**Tuning the mean nearest-neighbour distance of MgGeN2 (P2_1/c) through the biaxial strain in the (010) plane**

Sought is the biaxial strain in the (010) plane at which MgGeN2 (P2_1/c) has a mean nearest-neighbour distance of 1.9374 Å (within 0.0010 Å). Calculations with PBE in SIESTA 5.4.2 are used for this. Only the settings -2, -1, 0, +1 and +2 % can be used for the runs.

A first run at 0 % gives 1.9405 Å. Because stretching a crystal usually moves its atoms apart, a value that is too high indicates on which side the next setting should lie. The setting −1 % was taken and yielded 1.9349 Å. The search ends without a setting inside the tolerance. Of the two neighbouring settings −1 % and 0 %, whose results enclose the target of 1.9374 Å, the closer one is −1 %, at 1.9349 Å. Linear interpolation between them places 1.9374 Å at about −0.6 %.